So, for Sr2SiCN4 (C2/m), we're looking for the biaxial strain in the (001) plane where the minimum optical phonon frequency comes out at 97.2 cm⁻¹, within 0.4 cm⁻¹. Each run is a PBEsol calculation in Quantum ESPRESSO. Here the choice is fixed in advance: a run is possible at -2.4, -1.6, -0.8 and 0 % and at no other setting.

Our first run is at -0.8 %, and it returns 101.3 cm⁻¹. That's too high, and from one run we can't tell which way to move, so the next run is at 0 %. It gives 104.4 cm⁻¹. Drawing a straight line through these two points, the target falls at roughly -1.86 %. We go to -1.6 %, the closest setting we can use, and get 98.5 cm⁻¹. We moved toward the target but fell short. Continuing in the same direction to -2.4 % gives 96.4 cm⁻¹. Here the target, 97.2 cm⁻¹, is bracketed by -2.4 % and -1.6 %, and there is nothing available in between. Neither result is close enough. -2.4 % comes nearest, at 96.4 cm⁻¹. Interpolating linearly, the target would sit at roughly -2.10 %.